The aim of this series is to determine at which biaxial strain in the (11-20) plane the volume per atom of ScCo3B2 (P6/mmm) reaches 10.04 Å³, within 0.02 Å³. Calculations with PBE in VASP 6.6.1 are used to answer this. It should be noted that results can be obtained only at -1.5, -0.75, 0, +0.75 and +1.5 %.

The initial run was made at -0.75 % and produced 10.14 Å³.

The value obtained so far is too high. Since stretching a crystal usually gives it more volume, the next run was made at -1.5 %, which gives 10.04 Å³. The result is within the tolerance, so no further runs are required.